Which biaxial strain in the (001) plane gives Mg3Hf2O7 (Cmc2_1) a band gap of 5.21 eV, within 0.05 eV? To find out, we calculate the band gap with LAK in VASP at several settings. The atomic positions and cell shapes come from an earlier relaxation with r2SCAN. Only the settings 0, +1.5, +3 and +4.5 % are open to calculation, and no values in between can be tried.

The search opens with a run at +3 %, which gives 4.80 eV. The value is too low, but from one run we cannot tell the direction. So we try +4.5 %, which gives 4.58 eV. A straight line through the last two runs reaches the target at about +0.2 %. The nearest setting available is 0 %, which gives 5.51 eV. Drawing a straight line through the last two results, we expect the target at roughly +1.5 %. We run at +1.5 %, the closest available setting, and obtain 5.19 eV. The search is finished, since this value is close enough to 5.21 eV. It took four runs.